# Searching germanium-doped crystals that contain nitrogen for a chosen change in volume per atom

Which of 12 germanium-doped crystals that contain nitrogen has a change in volume per atom of -1.434 %, within 0.200 %? We calculate the change in volume per atom with PET-OMat-S+D3(BJ) in UPET, one candidate at a time.

Earlier calculations give the distance to the site's neighbours for every candidate, as shown in the following table.

```
candidate  crystal structure                      defect  mean distance to neighbours (Å)
InN              zinc blende  Ge-doped, cell of 32 atoms                           1.9204
Sc3AlN4                 R-3m  Ge-doped, cell of 32 atoms                           2.1055
AlGaPN                  P3m1  Ge-doped, cell of 32 atoms                           2.1648
ZrZnN2                  P3m1  Ge-doped, cell of 36 atoms                           2.5346
ScAlGa2N4              P-42m  Ge-doped, cell of 32 atoms                           1.8978
TaNO                  P2_1/c  Ge-doped, cell of 24 atoms                           2.3100
AlGaIn2N4               P3m1  Ge-doped, cell of 48 atoms                           1.8922
AlN                 P6_3/mmc  Ge-doped, cell of 32 atoms                           1.9722
AlIn2N3                 P3m1  Ge-doped, cell of 24 atoms                           1.9937
In5BP2N4                P3m1  Ge-doped, cell of 36 atoms                           1.9393
Si3N4                 P6_3/m  Ge-doped, cell of 28 atoms                           1.8259
Sc4InN5               I4/mmm  Ge-doped, cell of 50 atoms                           2.1257
```

Among germanium-doped crystals that contain nitrogen, earlier results suggest that the change in volume per atom is mostly larger when the distance to the site's neighbours is larger. The search makes use of this trend. The first candidate is Ge-doped Sc4InN5, with a change in volume per atom of -1.182 %. Since the result is above the target, we look for a smaller distance to the site's neighbours. Ge-doped Sc3AlN4, at 2.1055 Å, gives 0.304 %. With Ge-doped Sc3AlN4, the value moved away from the target. The rule of thumb does not hold here, which means the distance to the site's neighbours is not all that counts. We continue. Since the result is above the target, we look for a smaller distance to the site's neighbours. Ge-doped In5BP2N4, at 1.9393 Å, gives -1.317 %. This crystal is the one we were looking for, so the search ends after three runs.